At which pressure does the lattice parameter a of Sr2CaWO6 (Fm-3m) reach 8.23 Å, within 0.01 Å? PET-MAD-S 1.6+D3(BJ) calculations in UPET are used to find out. The accessible settings are limited to 0, 2, 4, 6 and 8 GPa.

Starting from 2 GPa gives 8.19 Å.
Because pressure usually shortens the lattice parameters, a value that is too low points to 0 GPa as the next setting. That run gives 8.23 Å.
This is within the tolerance, so the search ends after two runs.